Which biaxial strain in its plane gives CdI2 (single layer) the mean nearest-neighbour distance we want?

Calculations with PBEsol, run in GPAW, are used here to find the biaxial strain in its plane that brings the mean nearest-neighbour distance of CdI2 (single layer) to 2.9902 Å within 0.0020 Å. The search is confined to 0, +1, +2 and +4 %, as these are the only settings at which runs can be made.

At 0 %, the starting point, the result is 2.9720 Å. It is well established that stretching a crystal usually moves its atoms apart. Given that the current value is too low, +1 % is the natural next choice, and it yields 2.9813 Å. The last two points, joined by a straight line, suggest about +2.0 %. Taking the nearest setting, +2 %, the result is 2.9909 Å. This lands close enough to the target of 2.9902 Å, and the search stops there.

The table below lists every run described above, in the order in which it was made.

| strain (%) | mean nearest-neighbour distance (Å) |
|---|---|
| 0 | 2.9720 |
| 1 | 2.9813 |
| 2 | 2.9909 |